### Choice of biaxial strain in its plane for a target electron affinity of GeSe (single layer)

The aim is to find the biaxial strain in its plane at which the electron affinity of GeSe (single layer) reaches 4.15 eV, within 0.01 eV. Calculations with HSEsol in VASP are used. The calculations use structures relaxed with LDA. Only the settings 0, +0.75, +1.5 and +2.25 % are accessible to the calculations.

The run at +2.25 % comes first and gives 4.33 eV. With the value of the first run too high at the extreme setting, the search can proceed in one direction only. It continues with +0.75 %, giving 4.21 eV.

By linear estimate from the last two runs, the target lies at about 0.00 %. The run at 0 %, the nearest setting available, gives 4.15 eV. The result is within tolerance, which ends the search after three runs.